The band gap of crystals that contain aluminium: a screening for a target value

Among 15 crystals that contain aluminium, the aim is to find one with a band gap of 2.630 eV, within 0.080 eV. The band gap is calculated with PBEsol in GPAW 26.7.0, one candidate at a time. The crystal structures were relaxed beforehand with r2SCAN.

The mean atomic mass is already known for every candidate. The table below lists it.

\begin{tabular}{lrr}
\hline
candidate & structure & mean atomic mass (u) \\
\hline
AlGa2P3 & C2 & 43.23 \\
Ti3Al2W3C4 & P3m1 & 66.43 \\
Al5InN6 & Cm & 27.81 \\
Al3Ga2P5 & Cm & 37.53 \\
Al4As2PN & Pmm2 & 37.84 \\
Al2GaInSb4 & P1 & 90.69 \\
Al2In4As3P3 & Cm & 69.24 \\
Al3Ga5C6 & Pm & 35.83 \\
Al3In5Sb5P3 & Pm & 84.80 \\
LaAl2BiO6 & P-3m1 & 49.78 \\
Al2In4Sb3P3 & Cm & 80.95 \\
Al2GaIn5Sb5P3 & Pm & 87.47 \\
Zr2TaAlW4 & P4/mmm & 140.72 \\
TiAlMo & half-Heusler & 56.93 \\
AlIn2SbAs2 & Imm2 & 88.04 \\
\hline
\end{tabular}

In crystals that contain aluminium, the band gap and the mean atomic mass have mostly varied in opposite directions in earlier results. The search relies on this tendency when choosing candidates.

Zr2TaAlW4 is calculated first. The result is 0.000 eV.

This result is too low. A crystal with a lower mean atomic mass is taken next. This is LaAl2BiO6, with a mean atomic mass of 49.78 u, and it gives 2.115 eV.

Too low a value calls for a lower mean atomic mass. The candidate Al5InN6, with 27.81 u, is calculated next and gives 2.613 eV.

This crystal is therefore the one sought, and the search ends.